Using UPET 0.3.1 with PET-MAD-S 1.6, runs for ScIn3 (Cu3Au type) at different values of biaxial strain in the (001) plane are made until the volume per atom comes within 0.050 Å³ of 22.349 Å³. We can run at -2, -1, 0, +1 and +2 %, with nothing in between.

At 0 %, the first calculation returns 22.569 Å³. Result too high at this point. It is known that stretching a crystal usually gives it more volume. Following that, −2 % was tried and gave 22.130 Å³. A straight line through the last two runs reaches the target near −1.0 %. The nearest available setting is −1 %, which gives 22.351 Å³. That is within tolerance, so the search stops here.

Below is the full list of runs, kept in the order in which they were done.

| strain (%) | volume per atom (Å³) |
|---|---|
| 0 | 22.569 |
| −2 | 22.130 |
| −1 | 22.351 |